Among 13 point defects in crystals that contain nitrogen, a substitution energy of 2.18 eV (tolerance 0.30 eV) is sought. Each candidate is calculated in turn with SevenNet-l3i5 using SevenNet 0.13.0.

The change in volume per atom of each candidate is known from previous calculations:

| candidate | crystal structure | defect | change in volume (%) |
|---|---|---|---|
| SiGe5N8 | Pm | Ga-doped, cell of 28 atoms | 1.5 |
| ScTiN2 | Pmmn | In-doped, cell of 32 atoms | 1.8 |
| HfGe5N8 | Pm | C-doped, cell of 28 atoms | 1.1 |
| Ge5SnN8 | R-3m | C-doped, cell of 28 atoms | 0.3 |
| InN | wurtzite | Ge-doped, cell of 36 atoms | 3.8 |
| Ca2NCl | P-3m1 | O-doped, cell of 36 atoms | −0.6 |
| AlB5N6 | Cm | C-doped, cell of 48 atoms | 0.5 |
| Hf3N4 | I-43d | Sb-doped, cell of 28 atoms | 2.0 |
| Nb2WCN2 | Amm2 | Bi-doped, cell of 30 atoms | 2.3 |
| HfTiN2 | P4/mmm | O-doped, cell of 32 atoms | 0.3 |
| TiNb3N4 | P-6m2 | Hf-doped, cell of 32 atoms | 0.9 |
| Al6C3N2 | R-3m | S-doped, cell of 33 atoms | 3.6 |
| Al3InN4 | P-43m | Cd-doped, cell of 32 atoms | 0.8 |

Earlier results for point defects in crystals that contain nitrogen show that those with a larger change in volume per atom mostly have a higher substitution energy. This guides the choice. For O-doped Ca2NCl, the first candidate, the substitution energy comes out as −3.58 eV. Since the value is below the target, a candidate with a larger change in volume per atom follows: Sb-doped Hf3N4, at 2.0 %. Result: 6.26 eV. Linear estimate: change in volume per atom about 0.9 %. Nearest remaining candidate: Hf-doped TiNb3N4, at 0.9 %. Result: −0.23 eV. The result falls short of the target. Next is a crystal with a larger change in volume per atom, In-doped ScTiN2 (1.8 %), which gives 5.00 eV. To bring the value down, C-doped HfGe5N8 is taken next, with a smaller change in volume per atom of 1.1 %. It gives 2.26 eV. This is the crystal sought, and the search ends.